# Strain along [001] under uniaxial stress as a control on the volume per atom of W2Mo5 (C2/m)

We ask at which strain along [001] under uniaxial stress the volume per atom of W2Mo5 (C2/m) reaches 15.56 Å³, within 0.01 Å³, and answer with WC calculations in SIESTA. Runs are available at -1.5, -1, -0.5 and 0 % and at no other setting.

We start at 0 % and obtain 15.59 Å³. With the value too high, the study turns to the side that the physics favours, because stretching a crystal usually gives it more volume. It runs -0.5 % and obtains 15.56 Å³. That meets the target of 15.56 Å³ within the tolerance, and the search stops after two runs.